**Search for the biaxial strain in the (0001) plane that sets the strain normal to the plane of Y3InN4 (R-3m)**

For Y3InN4 (R-3m), the biaxial strain in the (0001) plane is sought at which the strain normal to the plane equals 0.630 % to within 0.100 %. Each run uses PBE in the unnamed plane-wave code. The available settings are limited to -2.4, -1.2, +1.2 and +2.4 %.

We start at −2.4 %, which gives 1.275 %. Given that a crystal that is stretched in a plane usually gets thinner across it and that the present value is too high, the next run uses +1.2 %. Its result is −0.628 %. A straight line through the last two runs reaches the target at about −1.2 %. The nearest available setting is −1.2 %, which gives 0.633 %. With this result inside the tolerance, the search is complete after three runs.